The task is to find, among 12 crystals of four elements, one with a minimum direct gap of 1.54 eV, within 0.10 eV. Candidates are calculated one by one with PBEsol in GPAW.

We start from known values. Earlier calculations give the following formation energy for the candidates:

```
candidate,structure,formation energy (eV/atom)
Al6As3P2N,P3m1,-0.4458
HgPbSeS,Pmm2,-0.2181
Rb4TiPtF12,P-3m1,-2.7144
RbYSeO,Pmm2,-1.9752
TaCu3Te3Se,R3m,-0.2902
Mg2ZnHgS4,Cm,-0.9584
Hg2Pb2TeSe3,Pm,-0.2888
Ba2ZnWO6,Fm-3m,-2.5170
Si2SnCO8,P-4m2,-1.7523
Cs2NaScF6,Fm-3m,-3.3271
HfTiMn2O6,R3,-2.4707
ZrHf2TiO8,I-4,-3.4184
```

Earlier results for crystals of four elements show a trend. Those with a higher formation energy mostly have a smaller minimum direct gap. This guides the choice.

1. Start with Ba2ZnWO6. Result: 3.11 eV.
2. The result is above the target. So the next pick is Si2SnCO8, with a higher formation energy of -1.7523 eV/atom. It gives 3.22 eV.
3. With Si2SnCO8 the result got worse, not better. So the formation energy is not the whole story. The search continues. Since the result is too high, the next candidate has a higher formation energy. This is Mg2ZnHgS4, with -0.9584 eV/atom. Its result: 1.56 eV.

The tolerance is met, so this is the crystal we wanted.